**Band gap as a selection criterion within crystals of three elements**

We searched 11 crystals of three elements for one with a band gap of 3.1 eV, to within 0.1 eV. Candidates were calculated one after the other with RPBE in GPAW. The crystal structures used here had been relaxed beforehand with PBEsol.

The table below lists the mean atomic mass of each candidate, which is already known.

| candidate | mean atomic mass (u) |
|---|---|
| Li6BiN (P-6m2) | 33.1 |
| HgPb2Cl6 (I4/mmm) | 92.0 |
| Ba4ZrO6 (R-3c) | 67.0 |
| HfTiO4 (P2_12_12) | 48.4 |
| AlIn2As3 (P3m1) | 80.2 |
| Pt4Si3Ge (Pm) | 117.2 |
| GaCuSn (I4mm) | 84.0 |
| SiGeO4 (P-42_1m) | 27.5 |
| Si3GeO8 (P3) | 23.7 |
| InFeCo2 (Heusler) | 72.1 |
| CoCu2Pt (P4mm) | 95.3 |

Earlier results for crystals of three elements show that those with a higher mean atomic mass mostly have a smaller band gap. We use this to guide the choice of candidates. The first candidate is HfTiO4, whose band gap comes out as 2.7 eV. This is below the target, so we turned to Li6BiN, whose mean atomic mass of 33.1 u is lower. Its result is 0.0 eV. For Li6BiN, the value moved away from the target instead of toward it. Clearly the mean atomic mass is not the only factor, but the search goes on. Since the result is too low, we moved to a lower mean atomic mass and calculated Si3GeO8 (23.7 u), obtaining 4.9 eV. From the last two results, a straight line suggests a mean atomic mass of about 27.2 u. The nearest candidate still available is SiGeO4, with 27.5 u, and its result is 3.1 eV. This crystal is the one we were looking for, and the search ends here.